### The Debye temperature of crystals of space group P6_3/mmc that contain nitrogen and the choice of a crystal

We now seek, among 8 crystals of space group P6_3/mmc that contain nitrogen, a crystal with a Debye temperature of 433.6 K, allowing 7.0 K. The Debye temperature is obtained with PET-MAD-S 1.6 in UPET for one candidate after another. We begin from the mean nearest-neighbour distance of the candidates, available from earlier calculations and listed below.

| candidate | mean nearest-neighbour distance (Å) |
|---|---|
| Zr2SN2 | 2.28 |
| WMo2N3 | 2.17 |
| WMoN2 | 2.16 |
| ZrHfN2 | 2.26 |
| Ti2SiN | 2.23 |
| Hf2SN2 | 2.25 |
| Zr2RuN | 2.42 |
| HfNbN2 | 2.23 |

Earlier results for crystals of space group P6_3/mmc that contain nitrogen show that those with a larger mean nearest-neighbour distance mostly have a lower Debye temperature. This guides the choice of the next candidate. Starting with WMo2N3, we find a Debye temperature of 599.6 K. This is too high, so the next candidate should have a larger mean nearest-neighbour distance: Zr2SN2, with a mean nearest-neighbour distance of 2.28 Å. It gives 439.2 K. Since the result is within the tolerance, the search has found its crystal.